Using UPET 0.3.1 with PET-MAD-S 1.6, we search for the share of P replaced by Sb giving Na3P (I4/mmm) a transverse speed of sound of 2.04 km/s, within 0.05 km/s. Runs can only be done at 0, 33.3, 66.7 and 100 %.

First, at 0 %: 2.91 km/s.

Because the first run already sat at one end of the range and came out too high, the search can only move to one side. With 66.7 %, the result is 2.36 km/s.

The step went the right way but not far enough, so we go on to 100 %. It gives 2.01 km/s.

This lies within the tolerance of the target, so the search ends after three runs.

The following table gives each run in turn, from first to last.

```
share replaced (%)  transverse speed of sound (km/s)
0                                               2.91
66.7                                            2.36
100                                             2.01
```